Finding the pressure that gives NbAlRu2 (Heusler) a chosen volume per atom

For NbAlRu2 (Heusler), the volume per atom is to reach 14.49 Å³, within 0.01 Å³. The pressure needed for this is found with r2SCAN calculations in VASP. Values can be obtained at 0, 1.5, 3 and 4.5 GPa, but not in between.

At 0 GPa, the first run gives 14.58 Å³. The next run uses 1.5 GPa and gives 14.49 Å³. This choice follows from the last result, which was too high, and from the fact that pressure lowers the volume per atom. The result is close enough to the target. The search took two runs.